Calculations with PET-OMat-S in UPET were used to establish the strain along [11-20] under uniaxial stress at which Os (hcp) attained a volume per atom of 14.255 Å³, with a tolerance of 0.020 Å³. The grid of settings comprised -2, -1, 0, +1 and +2 % only.

A first calculation was made at 0 % and gave 14.360 Å³. Because stretching a crystal usually gives it more volume, and the result up to that point was too high, -2 % was chosen next. It gave 14.205 Å³.

From the last two points, a linear estimate put the target at roughly -1.4 %. The closest setting, -1 %, was used next and gave 14.282 Å³. Although the target of 14.255 Å³ fell between the results of the adjacent settings -2 % and -1 %, neither was within the tolerance. The nearest result was 14.282 Å³, obtained with -1 %. Interpolating linearly gave an estimate of about -1.4 % for the target.